### Bi3Sb5 (R3m): search over biaxial strain in the (0001) plane for a target volume per atom

Calculations with MACE-MPA-0+D3(BJ) in MACE were used to find the biaxial strain in the (0001) plane that brought the volume per atom of Bi3Sb5 (R3m) to 31.91 Å³, within 0.02 Å³. We could run the calculations at -1.5, -0.75, 0, +0.75 and +1.5 %, and at no other settings.

First run at -0.75 %: 31.74 Å³. Result too low. Because stretching a crystal usually gives it more volume, the search moved to 0 %, which returned 31.84 Å³. The last two results, joined by a straight line, put the target near +0.52 %. The next run was at +0.75 %, the closest available, and gave 31.91 Å³. That met the target within the tolerance. The search was closed after three runs.

The runs were as follows, in the order they were done.

```
strain (%)  volume per atom (Å³)
-0.75                      31.74
0                          31.84
0.75                       31.91
```